For MoN (WC type), I want the biaxial strain in the (0001) plane that puts the minimum optical phonon frequency at 518.1 cm⁻¹, within 4.0 cm⁻¹. The runs use PBEsol in VASP 6.6.1. I could only run the calculations at -3, -1.5, 0, +1.5 and +3 %.

Starting at 0 %, I get 502.7 cm⁻¹.

The value is too low. With only one run the direction is unknown, so I try -1.5 % next, which gives 519.5 cm⁻¹.

This result is within the tolerance, which ends the search after two runs.